The task is to find the biaxial strain in the (0001) plane at which the density of Ti5C2N3 (R-3m) reaches 5.56 g/cm³, within 0.01 g/cm³. GFN1-xTB calculations in tblite 0.8.0 provide the answer. We can run calculations only at -3, -2, -1 and 0 %.

A first calculation at 0 % returns 5.36 g/cm³. The current result is too low, and stretching a crystal usually lowers its density. The search therefore tries -1 % next and obtains 5.42 g/cm³. A linear estimate from the last two results points to roughly -3.3 %, so the next run goes to -3 %, the closest available setting, and returns 5.55 g/cm³. That meets the target of 5.56 g/cm³ within the tolerance, and the search stops.